Using MACE-MPA-0 in MACE, we calculate the formation energy of one candidate at a time, looking among 10 crystals that contain aluminium for one that gives −0.907 eV/atom within 0.100 eV/atom.

From earlier calculations, we already know the volume per atom of each candidate. They are listed here.

```json
[
  {"candidate": "Al4InBN6 (Cm)", "volume per atom (Å³)": 10.60},
  {"candidate": "Al2CuAg (P3m1)", "volume per atom (Å³)": 15.48},
  {"candidate": "AlCu2Ag (P4mm)", "volume per atom (Å³)": 14.03},
  {"candidate": "LaLuScAlO6 (R3)", "volume per atom (Å³)": 12.94},
  {"candidate": "ScAl2InCd2O8 (Pm)", "volume per atom (Å³)": 12.41},
  {"candidate": "AlTlH4 (I-4m2)", "volume per atom (Å³)": 14.98},
  {"candidate": "AlGa (CsCl type)", "volume per atom (Å³)": 17.70},
  {"candidate": "Ti3V3Al2C4 (P3m1)", "volume per atom (Å³)": 11.81},
  {"candidate": "GdAl3Ag (I4mm)", "volume per atom (Å³)": 20.07},
  {"candidate": "AlHO2 (Pa-3)", "volume per atom (Å³)": 6.95}
]
```

For crystals that contain aluminium, earlier results suggest that a larger volume per atom usually goes with a higher formation energy. This helps us decide which candidate to try. We start with GdAl3Ag. The calculation gives −0.374 eV/atom. We are above the target, so we go to AlGa, whose volume per atom of 17.70 Å³ is smaller. This gives 0.067 eV/atom. With AlGa, the search moved away from the target despite the rule of thumb. The volume per atom does not decide everything, and we continue. We are above the target, so we go to AlTlH4, whose volume per atom of 14.98 Å³ is smaller. This gives 0.089 eV/atom. This is a reminder that a rule of thumb can fail: AlTlH4 took us further from the target. The volume per atom is not the only factor, so we keep searching. We are above the target, so we go to Ti3V3Al2C4, whose volume per atom of 11.81 Å³ is smaller. This gives −0.675 eV/atom. A linear estimate from the last two results suggests a volume per atom of about 10.85 Å³. Among the crystals still left, Al4InBN6 is nearest, at 10.60 Å³. Its result is −0.958 eV/atom. This is within the tolerance of the target, so this crystal is the one we were looking for.